The question was at which share of In replaced by Ga the band gap of InP (zinc blende) reaches 1.10 eV, within 0.06 eV. I answered it with PBE+D3 calculations in GPAW 26.7.0. All structures had been relaxed beforehand with PBE. Only 0, 25, 50, 75 and 100 % are available as settings for these runs.

I started at 25 %, which gave 0.63 eV.

Too low, but with only one run I couldn't tell which way to move. A second run at 75 % gave 1.09 eV. That was close enough, so the search ended after two runs.